Screening crystals that contain sodium by formation energy

One of 12 crystals that contain sodium is to be found whose formation energy is -0.320 eV/atom, to within 0.050 eV/atom. PBEsol calculations in VASP 6.6.1 treat one candidate at a time.

Earlier calculations give the mean nearest-neighbour distance of each candidate:

```
candidate	structure	mean nearest-neighbour distance (Å)
Na2AsPH8O10	Pm	1.29
Na2YTe2F	Cmmm	2.71
NaAg2IBr2	P3m1	2.89
NaAl2AgTe4	I-4	2.69
Na4HgSb2	R-3m	2.96
Rb3NaLi4O4	Pm	2.15
Na3As	P6_3/mmc	2.93
NaCuH2S2	Pm	1.72
Na3TaNb2O9	Amm2	2.04
NaInS2	I-42d	2.54
Na3LiGa4S8	P-4	2.38
NaCd	CsCl type	3.19
```

Earlier results for crystals that contain sodium show that those with a larger mean nearest-neighbour distance mostly have a higher formation energy. This guides the choice. Starting with Na3LiGa4S8, the calculation gives -0.969 eV/atom. To raise the result, the next crystal has a larger mean nearest-neighbour distance: NaAg2IBr2, 2.89 Å, giving -0.740 eV/atom. The result is below the target. A larger mean nearest-neighbour distance is needed, so NaCd (3.19 Å) comes next and gives -0.003 eV/atom. A linear estimate puts the target at a mean nearest-neighbour distance of about 3.06 Å. Na4HgSb2, at 2.96 Å, is the nearest remaining candidate and gives -0.338 eV/atom. The search is over: this is the crystal sought. Total: four runs.